This search determines the biaxial strain in the (001) plane that brings the density of ZnS (zinc blende) to 4.109 g/cm³, within 0.007 g/cm³. Calculations use Stillinger-Weber and are performed in LAMMPS. Runs are available only at the following settings: -3.6, -2.4, -1.2 and 0 %.

Run 1, at 0 %: 4.096 g/cm³. The current result is too low. It is known that stretching a crystal usually lowers its density. Accordingly, −2.4 % is chosen next. Result: 4.162 g/cm³. Since the results at −2.4 % and 0 % bracket the target, −1.2 % is chosen next. Result: 4.131 g/cm³. Result of the search: no suitable setting. The target value 4.109 g/cm³ lies between the results for the neighbouring settings −1.2 % and 0 %. Of these, 0 % is closer, at 4.096 g/cm³. Interpolating linearly between them places the target near −0.4 %.